**Identifying a crystal with the required bulk modulus among crystals that contain vanadium**

Among 10 crystals that contain vanadium, which one has a bulk modulus of 307.43 GPa, to within 5.00 GPa? Candidates are calculated one after the other with PET-OMAD-S in UPET 0.3.1.

The table below lists the previously calculated formation energy for each of the candidates.

```
candidate     structure  formation energy (eV/atom)
VRuSi      half-Heusler                      -0.264
Ti2VC3            P-3m1                      -0.822
TaV2N3              R32                      -1.366
V3Mo              Fm-3m                      -0.079
TaVN             P4/nmm                      -1.017
Zr3VC4             Cmmm                      -0.760
VW3CN3               Cm                      -0.391
ZrHfV2Re2          Pmma                      -0.328
V3Si              Pm-3n                      -0.520
VWN2               Imm2                      -0.961
```

In earlier results for crystals that contain vanadium, those with a higher formation energy have mostly shown a lower bulk modulus. The search makes use of this relation when selecting candidates.

Starting with Ti2VC3, the result obtained is 250.14 GPa.

This is too low, so a crystal with a lower formation energy is chosen next: TaV2N3, with a formation energy of -1.366 eV/atom. It gives 310.55 GPa.

With this result the search is complete after two runs. The crystal matches 307.43 GPa within the tolerance.